Finding the strain along [001] under uniaxial stress at which LuNi2 (cubic Laves) reaches a given volume per atom

For LuNi2 (cubic Laves), the strain along [001] under uniaxial stress is sought at which the volume per atom comes to 14.78 Å³ within 0.01 Å³. The runs use PBE in GPAW. Calculations are available only at the following settings: -1.6, -0.8, 0, +0.8 and +1.6 %.

The first run, at 0 %, gives 14.81 Å³.

It is known that stretching a crystal usually gives it more volume. As the value is too high, the search moves to -1.6 % and obtains 14.75 Å³.

A straight line through the last two runs reaches the target at about -0.80 %. The nearest available setting, -0.8 %, gives 14.78 Å³.

The target of 14.78 Å³ is thus met within the tolerance, and the search stops here.